# Setting the electron affinity of HgTe (wurtzite) by varying the thickness of a film with (10-10) faces

The aim is the thickness of a film with (10-10) faces at which HgTe (wurtzite) has an electron affinity of 4.00 eV, to within 0.03 eV. Calculations use PBEsol in PySCF. Geometries come from a prior relaxation with r2SCAN. The choice is limited to 4, 8, 12 and 15.9 Å, since calculations are possible at these settings and at no others.

The search begins at 12 Å, with a result of 4.30 eV. That lies above the target. To find the direction, a second run is made at 4 Å, and it gives 3.86 eV. The results at 4 Å and 12 Å bracket the target. A run at 8 Å gives 4.02 eV. Since the result is within the tolerance, the search ends.